Finding the biaxial strain in the (010) plane that gives SiGeSnO6 (P1) a chosen volume per atom

For SiGeSnO6 (P1), what biaxial strain in the (010) plane gives a volume per atom of 14.88 Å³ within 0.02 Å³? Calculations with PET-MAD-S 1.6, done in UPET 0.3.1, will tell us. The calculations can only be run at the following settings: 0, +0.8, +1.6 and +2.4 %.

Our first calculation is at +1.6 %. The result is 14.78 Å³.
The result so far is too low. Since stretching a crystal usually gives it more volume, the next setting should lie on the side that corrects this, so we ran +2.4 %, which gave 14.88 Å³.
This result meets the target within the tolerance, so we stopped the search at this point.